At which pressure does the mean nearest-neighbour distance of GaB5P3N3 (P3m1) come to 1.7393 Å? We accept results within 0.0004 Å. The calculations use rev-vdW-DF2 in VASP. Only the following settings are possible for the runs: 0, 1.5, 3 and 4.5 GPa.

The first result, at 0 GPa, is 1.7481 Å. It is known that pressure usually brings the atoms closer together. The current value is too high, so the next setting was 1.5 GPa. This run gave 1.7451 Å. Fitting a straight line to the last two runs, we expect the target at about 4.4 GPa. We run at 4.5 GPa, as close as we can get. The result is 1.7391 Å. This result is within the tolerance. The search took three runs in total.